The task is to find, among 14 crystals that contain selenium, a crystal whose minimum direct gap is 2.391 eV to within 0.070 eV. Candidates are computed one by one with LAK in VASP. Note for reference: the atomic positions and cells were relaxed with PBE before these calculations were run. The candidates and their known mean atomic masses are as follows.

| candidate | mean atomic mass (u) |
|---|---|
| Mg6Te5Se (P3m1) | 71.90 |
| Zn3CdSe2S2 (Cmm2) | 66.33 |
| Ge5Te3SeS (I4mm) | 85.70 |
| Mg3ZnSe2S2 (I4/mmm) | 45.04 |
| AlH3Se3 (P2_12_12_1) | 38.13 |
| Zn6Se5S (P3m1) | 68.27 |
| SrSnSe2 (R-3m) | 91.07 |
| ZrTiSe4 (P2_1) | 75.83 |
| Zn3Cd3Se5S (P3m1) | 80.02 |
| HgPb3Se4 (R-3m) | 142.26 |
| Cd3TeSeS (Imm2) | 95.98 |
| Ti3Se2O4 (C2) | 40.62 |
| KIn2AgSe4 (I-4) | 86.56 |
| Mg3Cd5SeS7 (R3m) | 58.65 |

Earlier results for crystals that contain selenium show that those with a higher mean atomic mass mostly have a smaller minimum direct gap. This guides the choice of the next candidate. Our first choice is Zn3CdSe2S2. Its minimum direct gap is 2.103 eV. To bring the value up, we pick Mg3Cd5SeS7, whose mean atomic mass of 58.65 u is lower. This yields 2.147 eV. Too low. The next candidate, Ti3Se2O4, has a lower mean atomic mass (40.62 u) and gives 1.794 eV. Here the rule of thumb fails, since Ti3Se2O4 moves the result away from the target. We bear in mind that the mean atomic mass is not all that counts and continue. To bring the value up, we pick AlH3Se3, whose mean atomic mass of 38.13 u is lower. This yields 2.419 eV. This result is within the tolerance of the target value, so the search stops, having needed four runs.